Using UPET at the PET-OMAD-S+D3(BJ) level, we calculate the mean nearest-neighbour distance of 10 crystals that contain sulfur one at a time until a value of 2.424 Å, within 0.010 Å, is found.

For each candidate, the mean atomic mass is available in advance and is shown below.

| candidate | mean atomic mass (u) |
|---|---|
| ZnSiS3 (Cc) | 37.9 |
| Mo4Se5S3 (Pm) | 72.9 |
| Al2Ga2Te2SeS (P3m1) | 70.0 |
| Cu4SO (P-43m) | 50.4 |
| W2Mo2Se5S3 (P3m1) | 87.6 |
| Cd6TeSe3S2 (P3m1) | 91.9 |
| WTeS (R3m) | 114.5 |
| NaVSeS (P-6m2) | 46.2 |
| WMoTeS3 (P3m1) | 83.9 |
| ZnBeHgS3 (P3m1) | 61.9 |

Among crystals that contain sulfur, previous calculations show that a higher mean atomic mass generally accompanies a larger mean nearest-neighbour distance. The selection is informed by this correlation.

For the first candidate, WTeS, the calculated mean nearest-neighbour distance is 2.502 Å. With the value too high, a lower mean atomic mass is sought, and Cd6TeSe3S2 (91.9 u) is selected. It returns 2.571 Å. With Cd6TeSe3S2, the result diverges from the target despite the rule of thumb, suggesting that factors other than the mean atomic mass also play a role. The search goes on. With the value too high, a lower mean atomic mass is sought, and Mo4Se5S3 (72.9 u) is selected. It returns 2.430 Å. The result agrees with 2.424 Å within the tolerance, so this crystal is the one sought.